Which of 10 crystals that contain zinc reaches a band gap of 2.354 eV, within 0.100 eV? To answer this, the band gap is computed with PBE0@PBE in GPAW for one candidate at a time. The structures used here were relaxed beforehand with PBE, a separate method from the one used for the properties.

Each candidate's mean atomic mass is already known and serves as a guide. The values are listed below.

| candidate | mean atomic mass (u) |
|---|---|
| ZnPbTeSe (P3m1) | 120 |
| ZnCd2S3 (P3m1) | 64 |
| Mg3ZnO4 (C2/m) | 25 |
| Ba2ZnBiAs (Ima2) | 125 |
| ZnSn5Se5S (Pm) | 90 |
| ZnAlInO4 (R3m) | 39 |
| MgZn2CdO4 (P3m1) | 41 |
| MgZnSiSnO6 (R3) | 33 |
| ZnSiN2 (R-3m) | 30 |
| Ba2ZnBiSb (Ima2) | 134 |

The choice is guided by earlier results for crystals that contain zinc, where the band gap is mostly smaller when the mean atomic mass is higher. The search starts with MgZnSiSnO6, and the calculation gives 5.158 eV. This is too high, so the next candidate should have a higher mean atomic mass. The choice is Ba2ZnBiAs, whose mean atomic mass is 125 u, and it gives 1.464 eV. A straight line through the last two results puts the target at a mean atomic mass of about 103 u. Of the remaining candidates, ZnSn5Se5S comes closest with 90 u, and it gives 1.979 eV. Drawing a straight line through the two most recent results places the target near a mean atomic mass of 65 u. The nearest remaining crystal is ZnCd2S3, at 64 u, which yields 2.845 eV. The search ends here without a match. Taken together, the results so far and the rule that guided the search place the wanted crystal at a mean atomic mass between 64 u and 90 u, yet none of the untried candidates falls in that range. The closest result came from ZnSn5Se5S, at 1.979 eV.